Ba4P2ClF (C2/m), density. Want 4.14 g/cm³, within 0.01 g/cm³. Will scan biaxial strain in the (010) plane. PBE+D4 calculations in CP2K. We can compute at -0.5, 0, +0.5 and +1 % and at no other settings.

Started at 0 %. Result: 4.20 g/cm³. +0.5 % is next, because stretching a crystal usually lowers its density and the value so far is too high. It gives 4.17 g/cm³. From a straight line through the last two results: about +1.00 %. Nearest setting, +1 %, gives 4.14 g/cm³. This meets the target of 4.14 g/cm³. Done after three runs.

All runs so far, in the order they were made:

```
strain (%)  density (g/cm³)
0                      4.20
0.5                    4.17
1                      4.14
```